The task is to find the biaxial strain in the (0001) plane at which the volume per atom of LaAlH6 (R-3m) reaches 9.252 Å³, within 0.010 Å³. Calculations with PBEsol in VASP answer this. Calculations are available only at -0.5, 0, +0.5 and +1 %.

Run 1 is at +0.5 % and gives 9.422 Å³. A result that is too high calls for a change of setting. The change is chosen because stretching a crystal usually gives it more volume. 0 % is taken next. It yields 9.334 Å³.

The last two runs define a straight line. It meets the target at about −0.47 %. The next run is at −0.5 %, the nearest available setting, and gives 9.248 Å³. This value is close enough to the target. The search is complete.